**Reaching a target transverse strain in BaSrTi2O6 (P4/mmm) through the strain along [001] under uniaxial stress**

The task is to find the strain along [001] under uniaxial stress that gives BaSrTi2O6 (P4/mmm) a transverse strain of 0.559 % within 0.050 %. Each run is a rigid-ion Morse calculation in LAMMPS. Calculations can only be done at -1.5, -0.75, +0.75 and +1.5 %.

A first calculation at -0.75 % returns 0.265 %.

So far the value is too low. The next setting follows from the fact that a crystal that is stretched in one direction usually shrinks across it, which points to -1.5 %. Its result is 0.537 %.

With this result inside the tolerance, the search is complete after two runs.